Which biaxial strain in the (100) plane gives SiGeN2O (Cm) a band gap of 3.92 eV? We accept any result within 0.01 eV. To find out, we run PBEsol calculations in VASP. Only the following settings can be chosen for a run: -2.25, -1.5, -0.75 and 0 %.

First we try −0.75 %. We obtain 3.80 eV. We are too low. A single run cannot show the right direction. The second run, at −2.25 %, gives 3.92 eV. That is what we wanted. The target of 3.92 eV is reached within the tolerance, and the search ends after two runs.